Runs with PBEsol in Quantum ESPRESSO 7.5 are used to pin down the share of In replaced by Al at which the heat capacity at 300 K of InAs (zinc blende) equals 23.21 J/(K·mol of atoms), to within 0.08 J/(K·mol of atoms). For reference, the available settings are 0, 25, 50, 75 and 100 %, and no others.

The first run, at 25 %, gives 23.45 J/(K·mol of atoms). Too high so far. A second run at 50 % is needed to see which way to move. Result: 23.03 J/(K·mol of atoms). Neither 25 % nor 50 % is close enough, although 23.21 J/(K·mol of atoms) lies between their results and no setting exists in between. The nearer of the two is 50 %, at 23.03 J/(K·mol of atoms). A linear estimate gives roughly 39 % for the target.